## Controlling the density of Ge2Bi2Te5 (R3m) with the biaxial strain in the (0001) plane: a worked exercise

We want the biaxial strain in the (0001) plane at which Ge2Bi2Te5 (R3m) has a density of 6.84 g/cm³. A deviation of up to 0.01 g/cm³ is acceptable. The calculations use rev-vdW-DF2 in Quantum ESPRESSO 7.5. The allowed settings are 0, +0.75, +1.5 and +2.25 %, and no others.

Start with a run at 0 %. This gives 6.96 g/cm³.

Physics helps here: stretching a crystal usually lowers its density. The current value is too high. So we move to +1.5 %. Its result is 6.85 g/cm³. The tolerance is met. The search took two runs.